Runs with CHGNet 0.3.0 in the chgnet package are used to determine the biaxial strain in the (0001) plane at which AlAgO2 (P6_3/mmc) has a mean nearest-neighbour distance of 1.9973 Å, within 0.0006 Å. Runs can be carried out at 0, +0.5, +1 and +1.5 %, and nowhere in between.

A first run at 0 % yields 1.9859 Å. At this stage the result is too low. It is known that stretching a crystal usually moves its atoms apart, so the search moved to +1 %, which gave 1.9936 Å. A straight line through the last two runs reaches the target at about +1.48 %. The nearest available setting is +1.5 %, which gives 1.9975 Å. This meets the target within the tolerance, so the search is complete after three runs.